# Adjusting strain along [110] under uniaxial stress to reach a target density in Ba2SnO4 (I4/mmm)

For Ba2SnO4 (I4/mmm), the strain along [110] under uniaxial stress is varied until the density comes to 6.654 g/cm³ within 0.006 g/cm³, with each run calculated by HSE06 in VASP 6.6.1. The available settings are -1, 0, +1 and +2 %, and runs at settings in between are not possible.

The search begins at 0 %, which gives 6.640 g/cm³.

Our value at this stage is too low, and stretching a crystal usually lowers its density. The next setting is therefore −1 %, with a result of 6.670 g/cm³.

No available setting gives a result within the tolerance. The target 6.654 g/cm³ falls between the results for −1 % and 0 %, two neighbours, and 0 % comes closest at 6.640 g/cm³. Interpolating in a straight line gives about −0.5 %.